# Target band gap: a search among crystals of four elements

Among 9 crystals of four elements, we look for one whose band gap lies within 0.100 eV of 3.149 eV. The calculations use GPAW at the r2SCAN level, one candidate at a time.

For reference, the table below lists the formation energy of every candidate, taken from earlier calculations.

```
candidate          formation energy (eV/atom)
YMg2AsC (P4mm)                          -0.64
Hf2Sn2SeS7 (Cm)                         -1.09
WMoSi2Ge2 (Cmmm)                        -0.17
HfTiSi2O8 (P2)                          -3.02
Ta4NbW3C4 (Pm)                          -0.47
Sr2ZrTiO6 (I4/m)                        -3.51
CdHgAs2P2 (C2)                          -0.06
TaNb5C2N4 (C2/m)                        -1.02
ZrSnPb2O6 (Fm-3m)                       -2.14
```

The search draws on a trend seen in earlier results for crystals of four elements, where a higher formation energy mostly comes with a smaller band gap.

1. The first candidate is ZrSnPb2O6, with a calculated band gap of 3.004 eV.
2. Since the value is too low, HfTiSi2O8 is tried next because of its lower formation energy of -3.02 eV/atom. Its result is 3.022 eV.
3. The result lies below the target. We therefore move to a lower formation energy and try Sr2ZrTiO6 (-3.51 eV/atom), which gives 3.110 eV.

With this result inside the tolerance, the crystal sought has been found.